# Setting the volume per atom of V3Ge (Pm-3n) through the biaxial strain in the (001) plane

I search for the biaxial strain in the (001) plane that gives V3Ge (Pm-3n) a volume per atom of 12.85 Å³, within 0.03 Å³. The runs use PBEsol in VASP. I can run the calculations at -4.5, -3, -1.5 and 0 % and at no other settings.

Starting at 0 %, I get a value of 13.03 Å³. So far the value comes out too high. I choose -1.5 % next because stretching a crystal usually gives it more volume, and it gives 12.86 Å³. That result is close enough to 12.85 Å³, and the search ends after two runs.